Which of 12 crystals that contain indium has a minimum direct gap of 3.8 eV, within 0.1 eV? The minimum direct gap is calculated with PBE in CP2K, one candidate at a time. The calculations used structures previously relaxed with r2SCAN. For every candidate, the mean atomic mass is known in advance, as listed here.

```
candidate,structure,mean atomic mass (u)
AlGaIn6Te8,Amm2,113
AlInO3,Cm,38
ZrIn2SnO6,R32,54
InP,R-3m,73
Sc3InN4,Pmm2,38
Al3InO6,R3,29
InAgS2,I-42d,72
Ba2NbInO6,P4/mmm,58
LuScIn2O6,I-42m,55
TaInO4,P2/c,60
Y3In4N7,C2/m,59
Al2InBN4,P3m1,29
```

Among crystals that contain indium, those with a higher mean atomic mass have mostly had a smaller minimum direct gap in earlier results, and the search uses this as a guide.

The search starts with ZrIn2SnO6, which gives 1.6 eV. The result is too low. The next candidate, Al3InO6, has a lower mean atomic mass (29 u) and gives 3.8 eV. The result agrees with the target of 3.8 eV within the tolerance. The search ends with this crystal.